Which of the crystals of space group P1 that contain nitrogen reaches the target Young's modulus

Using PET-MAD-S 1.6 in UPET 0.3.1, we calculate the Young's modulus of 13 crystals of space group P1 that contain nitrogen one by one until one reaches 267.00 GPa within 6.00 GPa. Each candidate already has a calculated formation energy, shown in the table.

| candidate | formation energy (eV/atom) |
|---|---|
| AlGaB2N4 | -0.969 |
| ScAl2InN4 | -1.274 |
| Sc4AlGa2BN8 | -1.290 |
| Al7GaP4N4 | -0.853 |
| Mg3ZnSi4N8 | -1.295 |
| Mg4Si3GeN8 | -1.232 |
| Ga3In2AsN4 | -0.287 |
| Sc3Ga4InN8 | -1.012 |
| CuAsN2 | 0.561 |
| Al4B2P5N | -0.558 |
| ScGa4In3N8 | -0.561 |
| ZrHf3SiCN2 | -1.263 |
| In8SbAs4PN2 | -0.126 |

The choice follows a trend in earlier results for crystals of space group P1 that contain nitrogen: a higher formation energy usually comes with a lower Young's modulus.

For Ga3In2AsN4, the first candidate, we obtain a Young's modulus of 175.86 GPa. Since the value lies below the target, we choose a lower formation energy and calculate Mg4Si3GeN8 (-1.232 eV/atom), which gives 261.35 GPa. This crystal is the one the search looks for, so it ends here.